**Tuning the volume per atom of BaTiSO2 (P4/mmm) by pressure**

At which pressure does the volume per atom of BaTiSO2 (P4/mmm) reach 15.5 Å³, within 0.1 Å³? This is determined by calculations with PBEsol in Quantum ESPRESSO 7.5. No settings other than 0, 2.5, 5 and 7.5 GPa can be run.

The search begins at 0 GPa, which gives 15.8 Å³. Result so far: too high. It is known that pressure lowers the volume per atom. Accordingly, 5 GPa was run next and gave 15.2 Å³. A straight line through the last two runs reaches the target at about 2.5 GPa. The nearest available setting, 2.5 GPa, gives 15.5 Å³. This is within the tolerance, and the search ends.